### Films with (111) faces: screening for a given surface energy

I looked for a crystal among 11 films with (111) faces with a surface energy of 0.4 J/m², give or take 0.1 J/m². Each candidate was calculated in turn with PBEsol in the unnamed code.

I collected the mean nearest-neighbour distance of the candidates from earlier calculations in this table:

| candidate | crystal structure | film | mean nearest-neighbour distance (Å) |
|---|---|---|---|
| TiCo3(111) | Cu3Au type | 4.1 Å | 2.40 |
| Cs2TeCl6(111) | Fm-3m | 18.1 Å | 2.79 |
| Sn(111) | fcc | 8.4 Å | 3.16 |
| In(111) | bcc | 4.3 Å | 3.23 |
| Ag2O(111) | Pn-3m | 8.2 Å | 2.04 |
| CeAl3(111) | Cu3Au type | 5.0 Å | 2.85 |
| Ni3Cu(111) | Cu3Au type | 6.0 Å | 2.44 |
| CoPt3(111) | Cu3Au type | 4.4 Å | 2.60 |
| Cu(111) | fcc | 10.3 Å | 2.51 |
| ScAl3(111) | Cu3Au type | 9.4 Å | 2.85 |
| Mo(111) | bcc | 6.3 Å | 2.59 |

The choice follows a trend seen earlier among films with (111) faces, where a larger mean nearest-neighbour distance mostly goes with a lower surface energy.

First candidate: ScAl3(111), with 1.4 J/m². That is too high, so next is a crystal with a larger mean nearest-neighbour distance: Sn(111), with 3.16 Å. It gives 0.4 J/m². That is close enough to 0.4 J/m², so the search ends with this crystal.